Which of 12 films that contain sulfur has an electron affinity of 1.51 eV, within 0.10 eV, was determined by calculating the electron affinity of the candidates one by one with r2SCAN in VASP.

Below, the band gap known from earlier calculations is tabulated for each of the candidates.

```
candidate,crystal structure,film,band gap (eV)
Ag3PS4(100),Pmn2_1,15.1 Å,2.006
Cd4Te2SeS(11-20),R3m,11.0 Å,1.579
CdPb2S3(100),Immm,8.0 Å,1.652
OsS2(001),Pa-3,5.6 Å,0.898
Na4ZnCdS4(001),I222,10.9 Å,2.776
Sn2Pb3Se4S(11-20),R3m,6.4 Å,0.642
Zn2SeS(11-20),P3m1,5.8 Å,3.018
Zn2CdSeS2(100),I-4m2,4.0 Å,2.657
Li2SO4(001),P2_1/c,7.9 Å,6.594
KCSN(010),Pbcm,6.6 Å,4.888
CsAg3S2(100),C2/m,14.6 Å,0.812
In3BiS6(010),P2_1/m,5.8 Å,0.900
```

For films that contain sulfur, earlier results indicate that the electron affinity is mostly smaller when the band gap is larger. This relation was applied in selecting the candidates. The calculation for CsAg3S2(100), chosen as the first candidate, yielded 3.31 eV. This result is too high, so a crystal with a larger band gap was chosen next: Zn2SeS(11-20), whose band gap is 3.018 eV. It gave 3.28 eV. A crystal with a larger band gap was required, since the result was too high. For Li2SO4(001), with 6.594 eV, the calculation yielded 0.68 eV. Fitting a straight line to the last two results pointed to a band gap of about 5.452 eV. Next was KCSN(010), with 4.888 eV, the nearest available. Result: 1.50 eV. This crystal is therefore the one that was sought, and the search was ended.